Target for Li (bcc): a Fermi velocity of 8.32 ×10⁵ m/s, within 0.01 ×10⁵ m/s. I vary the pressure and calculate each setting with PBEsol in the unnamed code. My calculations are restricted to 0, 0.5, 1 and 2 GPa, so the answer has to come from those runs.

I start at 0 GPa, which gives 8.37 ×10⁵ m/s.

The first run already sat at an end of the available settings and gave a value that is too high. Only one direction is left to try. I took 0.5 GPa, which gives 8.35 ×10⁵ m/s.

From a straight line through the last two runs the target should lie at about 1.25 GPa. At 1 GPa, the closest I can use, I get 8.32 ×10⁵ m/s.

That is within the tolerance, so I stop here after three runs.